## The volume per atom of GaAs (zinc blende) as a function of share of Ga replaced by In, and where it meets the target

For GaAs (zinc blende), we look for the share of Ga replaced by In that brings the volume per atom to 24.041 Å³, allowing a tolerance of 0.300 Å³. Each run is a calculation with PET-OMAD-S in UPET. It is worth stating the constraint explicitly: the only settings available for runs are 0, 25, 50, 75 and 100 %.

The first calculation is done at 75 %. It gives 26.822 Å³. The value is above the target. With a single point the direction is not yet known, so a second run follows at 50 %. It gives 25.422 Å³. Treating the last two runs as lying on a straight line, the target falls at about 25 %. At 25 %, the nearest available setting, we find 24.068 Å³. That lies within the tolerance of the target, so the search ends here.